Calculations with HSE06+D3(BJ) in VASP are made, candidate by candidate, to find which of 12 films that contain arsenic reaches an ionisation energy of 5.66 eV within 0.03 eV. All structures had previously been relaxed using r2SCAN. The band gap of each candidate is known from earlier calculations and is listed below.

```
candidate          crystal structure    film  band gap (eV)
In3Sb2As(100)                  I-4m2   4.5 Å           1.53
GaIn2Sb2As(010)                 Imm2  19.9 Å           0.51
InAs(110)                zinc blende   6.4 Å           1.09
CdGeAs2(110)                   I-42d   6.3 Å           1.05
In3AsPN(010)                      Cm   8.1 Å           1.57
AlIn2SbAs2(100)                 Imm2   4.4 Å           2.06
Ga2InSbAs2(11-20)               P3m1   4.3 Å           2.07
Ga3Sb2As(010)                   Imm2  19.0 Å           0.98
CdSnAs2(110)                   I-42d   4.3 Å           1.69
Al2InSb2As(010)                   Cm   4.4 Å           2.14
Ga3In2As4P(11-20)                R3m   8.2 Å           1.77
GaIn2SbAs2(010)                 Imm2  12.9 Å           1.15
```

Earlier results for films that contain arsenic show that those with a larger band gap mostly have a higher ionisation energy. For films that contain arsenic, this is used to guide the choice.

A value of 5.61 eV is calculated for the first candidate, In3AsPN(010). A larger band gap is sought because the last value is too low. The candidate CdSnAs2(110) (1.69 eV) is taken and gives 5.66 eV. The target of 5.66 eV is met, so this is the crystal that was looked for.